The question is at which pressure the density of InBN2 (R3m) reaches 6.036 g/cm³, within 0.020 g/cm³. Calculations with optB88-vdW in VASP answer it. No runs can be made at settings other than 0, 2.5, 5 and 10 GPa.

The first setting is 0 GPa. It yields 5.943 g/cm³. The last result was too low. It follows from physics that pressure raises the density. The search accordingly proceeds to 2.5 GPa. The run gives 6.035 g/cm³. The condition is fulfilled. No further runs are needed.